This search seeks the biaxial strain in the (010) plane for which the density of Mg2ZnCdS4 (Pm) equals 3.236 g/cm³ within 0.004 g/cm³. All runs are PBEsol calculations in VASP. Only the settings 0, +0.75, +1.5 and +2.25 % are available for calculation.

The search starts at 0 %, which gives 3.316 g/cm³. The last result was too high. The relevant physical fact is that stretching a crystal usually lowers its density. Accordingly, +0.75 % was chosen next. This run gave 3.290 g/cm³. A linear estimate from the last two runs places the target near +2.31 %. The run at +2.25 %, the nearest available setting, gives 3.235 g/cm³. The target is met within the tolerance. The search ends with this run.